Which of 13 crystals that contain selenium has a mean nearest-neighbour distance of 2.376 Å, within 0.020 Å? We calculate the mean nearest-neighbour distance one candidate at a time with PBE+D3(BJ) in Quantum ESPRESSO.

The following table gives the known mean atomic mass of each candidate.

```
candidate      structure  mean atomic mass (u)
AlGaTl2Te2Se2        R3m                   115
As2Se3              R-3m                    77
CdSe              P3_221                    96
SrSe2             I4/mmm                    82
Cd2SeS             P-4m2                    84
SbAsTe2Se            R3m                   106
Sb2Se3              R-3m                    96
Ge4SeS7             P3m1                    49
Bi4Se3SCl4            Pm                   104
RbMg2AsSe          I-4m2                    58
GaTlTeSe           P-6m2                   120
SiSeS               P3m1                    46
Bi5SbSe6            P3m1                   137
```

In earlier results for crystals that contain selenium, the ones whose mean atomic mass is higher mostly have a mean nearest-neighbour distance that is larger, so the mean atomic mass is a useful guide here.

Our first calculation is for Bi4Se3SCl4 and gives 2.806 Å. The value lies above the target, and SiSeS, whose mean atomic mass of 46 u is lower, is tried next. The result is 2.372 Å. So this is the one, and no further candidates need checking.